Which of the crystals that contain sulfur has the wanted density

Here the question is which of 8 crystals that contain sulfur gives a density of 5.3 g/cm³. A deviation of 0.1 g/cm³ is allowed. The density is calculated candidate by candidate, using MACE-MPA-0+D3(BJ) in MACE 0.3.16.

The table lists the mean atomic mass of each candidate. These values are already known.

<table>
<tr><th>candidate</th><th>mean atomic mass (u)</th></tr>
<tr><td>Zn4SeS3 (Cm)</td><td>54.58</td></tr>
<tr><td>Mg2SeS (P4/mmm)</td><td>39.91</td></tr>
<tr><td>GaIn2Se2S (Cm)</td><td>81.56</td></tr>
<tr><td>Rb3NbS4 (I-42m)</td><td>59.69</td></tr>
<tr><td>NbS2Cl2 (C2/m)</td><td>45.59</td></tr>
<tr><td>HfPtSe3S (Pm)</td><td>107.09</td></tr>
<tr><td>Hg4TeSO8 (P2)</td><td>77.86</td></tr>
<tr><td>Zn5PbS6 (P3m1)</td><td>60.54</td></tr>
</table>

The choice is guided by earlier results. In crystals that contain sulfur, the mean atomic mass and the density mostly rise together. A higher mean atomic mass points to a higher density. First comes Zn5PbS6. Its result is 4.7 g/cm³. This lies below the target. A higher mean atomic mass should help. GaIn2Se2S is taken next, with a mean atomic mass of 81.56 u. The result is 4.9 g/cm³. The value falls short. So the search moves to a higher mean atomic mass. Next is HfPtSe3S, with 107.09 u. It yields 8.2 g/cm³. The search ends here without a match. The results so far and the guiding rule place the wanted mean atomic mass between 81.56 u and 107.09 u. No untried candidate falls in that range. The closest result came from GaIn2Se2S, with 4.9 g/cm³.